Using r2SCAN+rVV10 in the unnamed plane-wave code, we calculate the maximum atomic spin moment of 9 crystals that contain oxygen one by one until one reaches 3.8 μB, within 0.1 μB. The crystal structures were relaxed beforehand with PBEsol, a different method from the one used for the values here. The following table collects the density of states near the Fermi level of the candidates from earlier calculations.

\begin{tabular}{lr}
\hline
candidate & DOS within 0.2 eV of the Fermi level (states/eV per atom) \\
\hline
CaFeSO (P6\_3mc) & 0.44 \\
BaHfFe2O6 (P4/mmm) & 0.47 \\
BiFeO3 (cubic perovskite) & 0.39 \\
Sr2CrGeO6 (P-3m1) & 0.43 \\
TiNbO4 (I-4m2) & 0.43 \\
KLaTaFeO6 (P4mm) & 0.09 \\
BiFeO3 (R3m) & 0.35 \\
BiFeO3 (R3c) & 0.30 \\
VO2 (P4\_2/mnm) & 0.43 \\
\hline
\end{tabular}

Earlier data on crystals that contain oxygen show a tendency that helps here. Those with a higher density of states near the Fermi level mostly have a smaller maximum atomic spin moment, and the next candidate is chosen accordingly.

We begin with Sr2CrGeO6. Its maximum atomic spin moment comes out as 1.7 μB.

Since the result lies below the target, we turn to a crystal with a lower density of states near the Fermi level. This is BiFeO3 (R3c), at 0.30 states/eV per atom, and it gives 3.7 μB.

That is within the tolerance of the target, and this crystal is the one we wanted.